**Choice of share of As replaced by Sb for a target band gap of As2O3 (P2_1/c)**

Runs with PBE+D3(BJ) in Quantum ESPRESSO determine at which share of As replaced by Sb the band gap of As2O3 (P2_1/c) comes to 3.73 eV, within 0.06 eV. The available settings are limited to 0, 37.5, 50, 75 and 100 %.

Starting at 100 %, the result is 2.55 eV. With the value of the first run too low at the extreme setting, the search can proceed in one direction only. It continues with 50 %, giving 3.23 eV. By linear estimate from the last two runs, the target lies at about 13 %. The run at 0 %, the nearest setting available, gives 3.73 eV. The result is within tolerance, which ends the search after three runs.